# Finding a crystal with a target maximum zone-centre phonon frequency without LO shift among crystals of space group P4/mmm that contain gold

Among 11 crystals of space group P4/mmm that contain gold, I look for a maximum zone-centre phonon frequency without LO shift of 246.9 cm⁻¹ within 20.0 cm⁻¹. Each candidate is calculated in turn with MACE-MPA-0 in MACE.

I start from the mean nearest-neighbour distance values of the candidates, known from earlier calculations and collected in the following table.

| candidate | mean nearest-neighbour distance (Å) |
|---|---|
| Cs2GaAuI6 | 3.1481 |
| Mn6InAuC2 | 2.1521 |
| CuAu | 2.7243 |
| Ca2ScAuO4 | 2.2216 |
| V2CoAu | 2.4156 |
| Co2AuSn | 2.7026 |
| Y3Zn2Au | 3.0982 |
| Mn4Zn3Au | 2.6528 |
| Mg2AgAu | 2.8689 |
| Cs2InAuI6 | 3.1985 |
| Sc3AuRu2 | 2.7876 |

I guide the selection by a trend seen in earlier results for crystals of space group P4/mmm that contain gold: a larger mean nearest-neighbour distance mostly comes with a lower maximum zone-centre phonon frequency without LO shift.

1. Cs2InAuI6 is calculated first and gives 139.3 cm⁻¹.
2. The result falls short of the target. I therefore choose Mg2AgAu, whose mean nearest-neighbour distance is smaller at 2.8689 Å, and obtain 233.9 cm⁻¹.

This crystal matches the target of 246.9 cm⁻¹ within the tolerance, so it is the one I was looking for. The search took two runs.